A search of crystals of three elements for a specified mean nearest-neighbour distance

The task was to identify which of 15 crystals of three elements has a mean nearest-neighbour distance of 2.7357 Å within 0.0300 Å. The mean nearest-neighbour distance was computed successively for individual candidates with SevenNet-l3i5 in SevenNet. The known values of the mean atomic mass for the candidates are given in the following table.

| candidate | structure | mean atomic mass (u) |
|---|---|---|
| HfMnO3 | R3c | 56.3 |
| Mg3Zn2S5 | I4/mmm | 36.4 |
| Ba4HfO6 | R-3c | 74.9 |
| TaWSi4 | C2/m | 79.5 |
| YAlO3 | cubic perovskite | 32.8 |
| SrSnO3 | Imma | 50.9 |
| Fe3Co2Ni | P-3m1 | 57.3 |
| ZrSO | P2_13 | 46.4 |
| Zn3TeO6 | R3 | 42.0 |
| AlIn4P5 | R3m | 64.1 |
| NbWMo | Fmm2 | 124.2 |
| MoSnO5 | Amm2 | 42.1 |
| Ca4Nb2O9 | P-3m1 | 32.7 |
| ZrGe3Sn4 | P3m1 | 98.0 |
| Nb2Al3C4 | P6_3/mmc | 35.0 |

Earlier results establish a tendency within crystals of three elements: those with a higher mean atomic mass mostly have a larger mean nearest-neighbour distance. The candidates were chosen with this in mind.

The calculation for MoSnO5, taken first, gives 1.9157 Å. Since the result is too low, NbWMo, whose mean atomic mass is higher at 124.2 u, was calculated next, giving 2.7378 Å. As this value matches the target within the tolerance, the search ends with this crystal, after two runs in total.